Which of 10 crystals of space group Cm has a minimum direct gap of 1.847 eV, within 0.090 eV? The minimum direct gap is calculated with r2SCAN in GPAW 26.7.0, one candidate at a time. Before these calculations, all structures had been relaxed with PBEsol. Each candidate comes with a known mean atomic mass, listed below.

| candidate | mean atomic mass (u) |
|---|---|
| KPTeH2O3 | 31.0 |
| RbPTeH2O3 | 36.8 |
| Al3InAs3N | 54.3 |
| Al3InAs3P | 56.4 |
| GaInP2 | 61.6 |
| Al2Ga4AsP5 | 46.9 |
| CsPTeH2O3 | 42.7 |
| Ga7SbAs2P4 | 63.1 |
| NaPTeH2O3 | 28.9 |
| Al3GaO6 | 24.7 |

For crystals of space group Cm, earlier results link a higher mean atomic mass to lower values of minimum direct gap in most cases, which guides the choice of candidate.

1. The search starts with GaInP2: 1.567 eV.
2. Too low. Moving to a lower mean atomic mass, the next candidate is Al3InAs3P (56.4 u), which yields 1.875 eV.

Being close enough to 1.847 eV, this crystal ends the search.